## Search among crystals of space group Pmma for a given Young's modulus

Among 12 crystals of space group Pmma, we search for one with a Young's modulus of 109 GPa, within 8 GPa. Candidates are calculated one at a time with PET-OMat-S in UPET 0.3.1.

Each candidate's volume per atom, as obtained in earlier calculations, is given in the table.

| candidate | volume per atom (Å³) |
|---|---|
| SrCa | 48.280 |
| AgHgSCl | 27.241 |
| CoAuSn2 | 20.247 |
| MnFe2Ni3 | 11.334 |
| Fe3Co | 11.500 |
| ThErAu2 | 25.085 |
| LiZnFe2As2 | 14.431 |
| ZrTiGe2 | 17.886 |
| RhW | 14.931 |
| Al2CoNi | 11.834 |
| ZrNbCu2 | 16.355 |
| Pd2SiGe | 15.270 |

Among crystals of space group Pmma, a larger volume per atom has mostly gone with a lower Young's modulus in earlier results. The search uses this as a guide.

We start with RhW, which gives 345 GPa. To lower the result, SrCa is chosen for its larger volume per atom of 48.280 Å³. It gives 15 GPa. To raise the result, AgHgSCl is chosen for its smaller volume per atom of 27.241 Å³. It gives 16 GPa. The result is too low. Next is ZrNbCu2, whose volume per atom is smaller (16.355 Å³), giving 73 GPa. Since the value falls short of the target, Pd2SiGe follows, with a smaller volume per atom (15.270 Å³) and a result of 109 GPa. With the target of 109 GPa met within tolerance, this crystal ends the search. In total, five runs were made.